## AlP (zinc blende): the share of Al replaced by In at which a target density is reached

The density of AlP (zinc blende) is to be brought to 3.617 g/cm³, within 0.100 g/cm³, by choice of the share of Al replaced by In. Runs at several settings are calculated with PET-OMat-S in UPET. Runs may be carried out at 0, 25, 50, 75 and 100 %, and at no other settings.

At 75 %, a value of 4.136 g/cm³ is found in the first run. This lies above the target. To see which way to go, a second run is made at 100 %, which gives 4.576 g/cm³. The linear estimate from the last two runs is about 46 %. At 50 %, the closest setting available, 3.610 g/cm³ is obtained. This result is accepted, as it falls within the tolerance of the target. The search required three runs.

A complete list of the runs described above is given in the following table, in order of execution.

```
share replaced (%)  density (g/cm³)
75                            4.136
100                           4.576
50                            3.610
```